**Selecting from crystals of space group Imm2 that contain arsenic by longitudinal speed of sound**

Which of these 11 crystals of space group Imm2 that contain arsenic has a longitudinal speed of sound of 4.458 km/s, within 0.070 km/s? We calculate the longitudinal speed of sound with PBEsol in VASP, one candidate at a time. Before starting, it helps to look at what is already known. The volume per atom of each candidate has been calculated before and is given below.

```
candidate   volume per atom (Å³)
InB2Sb2As                  20.75
Ga3Sb2As                   26.50
In3SbAs2                   30.26
AlIn2As3                   26.27
Al3In2As4P                 24.34
Ga5As4P                    22.13
AlGa2As2P                  21.88
In3Sb2As                   32.41
In5As4P                    27.66
Al3BiAs2                   25.57
Al5As4P                    22.40
```

Among crystals of space group Imm2 that contain arsenic, a larger volume per atom has mostly gone with a lower longitudinal speed of sound in earlier results. This tells us where to look first. The search starts at Ga3Sb2As, and the longitudinal speed of sound we obtain is 4.276 km/s. We fell short, so next comes Al3BiAs2, whose volume per atom of 25.57 Å³ is smaller. Its result is 4.685 km/s. A linear estimate from the last two results points to a volume per atom near 26.09 Å³. The closest remaining candidate is AlIn2As3 (26.27 Å³), which gives 4.477 km/s. This result agrees with 4.458 km/s within the tolerance, and the search ends with this crystal after three runs.